This search covers 13 crystals of space group Imm2. The target formation energy is -0.4179 eV/atom, within 0.0300 eV/atom. Candidates are calculated one after the other with PBEsol in GPAW. Earlier calculations give the mean nearest-neighbour distance of each candidate. The table lists them.

```
candidate   mean nearest-neighbour distance (Å)
In3SbAsP                                   2.63
TaNbBi2                                    2.85
Al5Cu3Ir                                   2.47
Li2SiTe3                                   2.56
SnPb2TeS2                                  2.93
InAgSn                                     3.02
GaIn2SbAs2                                 2.60
AlGaInAs3                                  2.49
ZnCd2SeS2                                  2.41
Si4GeSn                                    2.42
TaMoN2                                     2.17
CsAgP2S6                                   2.24
RbLiGe2                                    2.69
```

Guide for the search: in earlier results for crystals of space group Imm2, the formation energy is mostly higher where the mean nearest-neighbour distance is larger.

The first candidate, RbLiGe2, gives 0.1751 eV/atom. This is too high. The next choice is CsAgP2S6, whose mean nearest-neighbour distance is smaller, at 2.24 Å. It gives -0.3942 eV/atom. It matches -0.4179 eV/atom within the tolerance. The search ends with this crystal.